Out of 9 crystals of space group R3m, one is sought whose Fermi velocity equals 2.3 ×10⁵ m/s within 0.1 ×10⁵ m/s. The Fermi velocity is computed candidate by candidate with WC in FLEUR. Before these calculations, all structures had been relaxed with PBEsol.

The following table gives the known mean atomic mass of each candidate.

\begin{tabular}{lr}
\hline
candidate & mean atomic mass (u) \\
\hline
Co2NiCu & 60.0 \\
NiAgPI & 81.1 \\
NiAgPCl & 58.2 \\
RuWC & 99.0 \\
TaVCN & 64.5 \\
Hf2GeSn & 137.1 \\
NiAgPBr & 69.4 \\
TiCrSiC & 35.0 \\
FeNi2Pd & 69.9 \\
\hline
\end{tabular}

Among crystals of space group R3m, the mean atomic mass and the Fermi velocity mostly rise together, according to earlier results. The search uses this relation.

First, Co2NiCu is examined. Its Fermi velocity is 3.3 ×10⁵ m/s. The value exceeds the target, so the search moves to a lower mean atomic mass. The next candidate, TiCrSiC, has 35.0 u. It yields 2.3 ×10⁵ m/s. This is the crystal that was looked for. No further candidate needs to be examined.